We want to find the biaxial strain in the (001) plane at which GaP (zinc blende) has a density of 4.134 g/cm³, give or take 0.007 g/cm³. To find it, we run PBE in CP2K. The set of possible runs is limited to -3, -2, -1 and 0 %.

Starting at 0 %, the result is 3.984 g/cm³. The current value is too low. It is known that stretching a crystal usually lowers its density. Following that, the next setting is −1 %, with a result of 4.031 g/cm³. Using a straight line through the two latest runs, we'd expect the target at about −3.2 %. We run the nearest setting, −3 %, and get 4.131 g/cm³. That is within the tolerance, so the search ends here, after three runs.

Here are all the runs described above, in the order they were made.

| strain (%) | density (g/cm³) |
|---|---|
| 0 | 3.984 |
| −1 | 4.031 |
| −3 | 4.131 |